The density is to be calculated with PBE in VASP, one crystal at a time, until one of 13 crystals that contain molybdenum is found with a value of 10.945 g/cm³, within 0.200 g/cm³.

As a guide, the mean atomic mass of each candidate, already known, is listed in the following table.

```
candidate,mean atomic mass (u)
TiNbAlMo (F-43m),66
HfMoC (Pnma),95
MoSiC (I4mm),45
AlMoN2 (P-3m1),38
MoSiN2 (P3m1),38
Li2IrMoO6 (R-3),40
AlMo4P2C (P-3m1),61
MnMoN (Imma),55
Co4WMo3 (P-6m2),88
Al5Mo3 (P4/mmm),53
WMoAsP (Pmm2),96
MoSiC2 (P3m1),37
Ta2W2Mo (I4mm),165
```

A guide for the search comes from earlier results for crystals that contain molybdenum. Within this group, a higher mean atomic mass mostly goes with a higher density. The first candidate is MoSiN2, with a density of 5.972 g/cm³. The value is too low. We move to a higher mean atomic mass and take HfMoC (95 u), which gives 11.102 g/cm³. That is within the tolerance, so this is the crystal the search was meant to find.